Goal: which of 11 crystals of space group P2_1/m has a mean nearest-neighbour distance of 1.931 Å, within 0.040 Å? Mean nearest-neighbour distance calculated one candidate at a time, with r2SCAN+D3(BJ) in the unnamed plane-wave code. Mean atomic mass is already known for every candidate. Listed below.

```
candidate  mean atomic mass (u)
Sc2Si2O7                     23
HfSe3                       104
Ag2CO3                       46
SnH9C3I                      21
GeSn2N4                      52
ZnSnO2                       54
V2O5                         26
HfS3                         69
SiH9C3Cl                      8
La2Si2O7                     41
SiGeSnN4                     39
```

Earlier results on crystals of space group P2_1/m: mean atomic mass and mean nearest-neighbour distance mostly rise together. A higher mean atomic mass usually means a larger mean nearest-neighbour distance. This guides which candidate to try.

SiGeSnN4 first. Result: 1.797 Å. This is below the target, so a crystal with a higher mean atomic mass is next: Ag2CO3, with 46 u. It gives 1.597 Å. Result for Ag2CO3 went the wrong way. Mean atomic mass alone does not decide it. Continuing. Under target, so higher mean atomic mass next. Candidate HfS3, mean atomic mass 69 u. Result: 2.329 Å. From the last two results, a straight line points to a mean atomic mass of about 56 u. Ran ZnSnO2 (54 u): 2.027 Å. Linear estimate: mean atomic mass near 49 u. Nearest remaining candidate is GeSn2N4, at 52 u. Got 1.916 Å. This is the crystal we were looking for. The search ends.